Which of 15 crystals that contain magnesium has a mean nearest-neighbour distance of 1.998 Å, within 0.030 Å? The mean nearest-neighbour distance is calculated for one candidate at a time, with PBEsol+D3 in GPAW.

The table below gives the known mean atomic mass of every candidate.

| candidate | mean atomic mass (u) |
|---|---|
| LiMgBi (half-Heusler) | 80 |
| Li4Mg4BiAs3 (P-43m) | 47 |
| MgCdS2 (P-4m2) | 50 |
| MgSe (wurtzite) | 52 |
| MgGeAs2 (P3m1) | 62 |
| LiMgAs (half-Heusler) | 35 |
| MgAlGaSe4 (I-4) | 62 |
| Mg3Te2Se (I-4m2) | 68 |
| MgCdTe2 (I-42d) | 98 |
| MgF2 (rutile) | 21 |
| Mg3ZnS4 (P-43m) | 33 |
| Li4Mg4Bi3As (P-43m) | 69 |
| Mg4Te2SeS (P-42m) | 58 |
| MgSnAs2 (P3m1) | 73 |
| MgHF (P4/nmm) | 15 |

Earlier results for crystals that contain magnesium show that those with a higher mean atomic mass mostly have a larger mean nearest-neighbour distance. This trend guided the choice of candidates.

First, MgSnAs2 is tried. It gives a mean nearest-neighbour distance of 2.559 Å. The value is too high. The search moves to a lower mean atomic mass. MgF2, with 21 u, gives 1.979 Å. The crystal meets the condition. The search took two runs.